Determination of the share of Zn replaced by Cd required for a target lattice parameter a in MgZn2O3 (Cm)

The share of Zn replaced by Cd at which the lattice parameter a of MgZn2O3 (Cm) reaches 12.83 Å, within 0.04 Å, was determined from SevenNet-0 calculations performed with SevenNet. The search is limited to the values 0, 25, 50, 75 and 100 %, at which calculations can be performed.

A value of 12.49 Å resulted from the initial run at 50 %. As the result fell short of the target and one run does not indicate the direction, a second calculation was performed at 100 %, yielding 12.93 Å.

With the target between the values obtained at 50 % and 100 %, the setting 75 % was tried next, giving 12.75 Å. Although the target of 12.83 Å is bracketed by the results for the neighbouring settings 75 % and 100 %, both deviate from it by more than the tolerance. The best agreement is found for 75 %, with 12.75 Å. By linear interpolation, the target would be reached at roughly 86 %.